Which of 11 crystals that contain magnesium has a band gap of 0.85 eV, within 0.05 eV? We calculate the band gap with PBE+D3(BJ) in GPAW 26.7.0, one candidate at a time.

Each candidate already has a calculated formation energy. The values are these:

\begin{tabular}{lrr}
\hline
candidate & structure & formation energy (eV/atom) \\
\hline
MgZnAsI & P3m1 & -0.53 \\
MgCdAsCl & P-6m2 & -0.66 \\
MgCdAsCl & P3m1 & -0.56 \\
MgHgS10 & C2/m & -0.13 \\
MgPbI2O2 & Pmm2 & -1.25 \\
MgSn3O4 & I4mm & -1.57 \\
Mg2AsBr & P3m1 & -0.81 \\
CaMgPBr & R3m & -1.40 \\
MgCdSnO3 & P4mm & -1.47 \\
MgSn2O3 & Cmc2\_1 & -1.65 \\
MgHg2SeS2 & I-4m2 & -0.64 \\
\hline
\end{tabular}

In crystals that contain magnesium, a higher formation energy usually comes with a smaller band gap, according to earlier results. The search relies on this. The candidate MgSn3O4 goes first and gives 1.33 eV. That is too high, so the next candidate has a higher formation energy: MgPbI2O2, at -1.25 eV/atom. It gives 0.00 eV. The last two results, joined by a straight line, call for a formation energy near -1.45 eV/atom. Among the candidates left, MgCdSnO3 at -1.47 eV/atom comes nearest and gives 0.85 eV. This crystal meets the target of 0.85 eV. The search ends after three runs.